# On the choice of share of Ge replaced by C that gives Ge5Sn3 (P-43m) a desired mean nearest-neighbour distance

The question here is at which share of Ge replaced by C the mean nearest-neighbour distance of Ge5Sn3 (P-43m) reaches 2.11 Å, within 0.03 Å, and calculations with revTPSS in VASP 6.6.1 are used to answer it. Runs are possible at no settings other than 0, 20, 60, 80 and 100 %, so the question can be answered only to within the spacing of this set.

Starting at 60 %, one obtains 2.17 Å.

As the result is too high and one run is not enough to tell the direction, we try 80 % next, which gives 2.09 Å.

That is close enough to 2.11 Å, so no further run is needed.